Here are 11 crystals of space group I-42m. We want one whose band gap comes to 4.23 eV, within 0.08 eV. Candidates are calculated one after another with HSE06 in the unnamed code. The crystal structures were relaxed beforehand with r2SCAN.

Before any calculation, the mean atomic mass of every candidate is at hand:

```
candidate	mean atomic mass (u)
CdAg2SnTe4	119.7
Be3CoO4	18.7
MgAg2SnS4	60.9
Zn2AlCuTe4	91.5
MgCd2HgS4	72.2
CdAg2GeTe4	113.9
In4GeSb2S	100.9
Zn2AlAgO4	41.2
Ag3PS4	60.4
Cu2AgPSe4	72.7
ZnAu2SnS4	88.3
```

In earlier results for crystals of space group I-42m, those with a higher mean atomic mass mostly had a smaller band gap. This rule shapes which candidate comes next.

The first candidate is MgCd2HgS4. Its band gap comes out at 2.18 eV.

The result falls short. We turn to a crystal with a lower mean atomic mass: Be3CoO4, at 18.7 u. Its result is 4.20 eV.

That makes this crystal the answer. It took two runs to find it.